Using LDA in VASP, I searched 10 crystals of two elements for a density of 6.3 g/cm³, within 0.2 g/cm³, one calculation at a time.

I started from the known mean atomic mass of each candidate:

```
candidate	mean atomic mass (u)
GaP (R-3m)	50
KI (zinc blende)	83
In2Se3 (C2/m)	93
MgSe (rock salt)	52
RuB2 (Pmmn)	41
YAu (CsCl type)	143
CaMg (CsCl type)	32
HfSi (zinc blende)	103
TiH2 (I4/mmm)	17
TiO (Pm-3m)	32
```

To pick the next candidate, I leaned on a pattern seen in earlier results for crystals of two elements: where the mean atomic mass is higher, the density is mostly higher as well. First up is CaMg, with a density of 1.9 g/cm³. Since the value is too low, I chose In2Se3, with a mean atomic mass of 93 u, which is higher. The result is 6.3 g/cm³. That meets the target of 6.3 g/cm³, so this crystal is the one.